We want to know at which biaxial strain in the (001) plane the in-plane stress of InSb (I-4m2) comes to -0.581 GPa, allowing a deviation of 0.100 GPa. Calculations with PET-OMAD-S in UPET 0.3.1 give the answer. Calculations are available at -1, -0.5, +0.5 and +1 % and at no other settings.

At +0.5 %, the first run gives a value of 0.495 GPa. We know that more stretching needs more tensile stress. With the current value too high, this points to -0.5 % as the next setting, which gives -0.526 GPa. That is close enough to -0.581 GPa, and no further runs are needed.